For Fe4Ni3Pt (P4/mmm), the shear strain between [001] and [110] that brings the mean nearest-neighbour distance to 2.4944 Å within 0.0030 Å was sought through calculations with PET-OMat-S in UPET. Runs are restricted to the settings 0, +2.25, +4.5 and +6.75 %.

At 0 %, the first calculation yielded 2.5282 Å.

With the first run placed at the end of the range and its value found to be too high, the settings on one side were excluded. The calculation at +4.5 % followed and gave 2.4954 Å. With this, the target was reached to within the tolerance after two runs in total.